### Finding a crystal with a set density among crystals of three elements

Among 8 crystals of three elements, the aim was a density of 10.418 g/cm³ to within 0.300 g/cm³. Each candidate was calculated in turn with MACE-MPA-0 in MACE. The table gives the mean atomic mass of each candidate, known in advance.

```json
[
  {"candidate": "CrWO6", "structure": "Amm2", "mean atomic mass (u)": 41},
  {"candidate": "CaLi2Si", "structure": "P4/mmm", "mean atomic mass (u)": 21},
  {"candidate": "TaVNi6", "structure": "Pmm2", "mean atomic mass (u)": 73},
  {"candidate": "Si3Ge2C5", "structure": "R3m", "mean atomic mass (u)": 29},
  {"candidate": "Hf2VRu", "structure": "P4/mmm", "mean atomic mass (u)": 127},
  {"candidate": "Zn3Cu2O5", "structure": "R3m", "mean atomic mass (u)": 40},
  {"candidate": "Ni6WMo", "structure": "P-6m2", "mean atomic mass (u)": 79},
  {"candidate": "HfTiN2", "structure": "P-3m1", "mean atomic mass (u)": 64}
]
```

We relied on a trend seen earlier for crystals of three elements, where those with a higher mean atomic mass mostly also had a higher density. The first candidate was Hf2VRu, with a density of 12.012 g/cm³. The result was above the target, so Ni6WMo came next, at a lower mean atomic mass of 79 u. It gave 10.956 g/cm³. The linear estimate pointed to a mean atomic mass of about 55 u. Among the remaining candidates, HfTiN2 was nearest with 64 u, and it gave 9.604 g/cm³. A linear estimate from the last two results gave a mean atomic mass of about 73 u. The closest remaining candidate was TaVNi6 (73 u), which gave 10.235 g/cm³. That matched the target of 10.418 g/cm³, so the search stopped after four runs.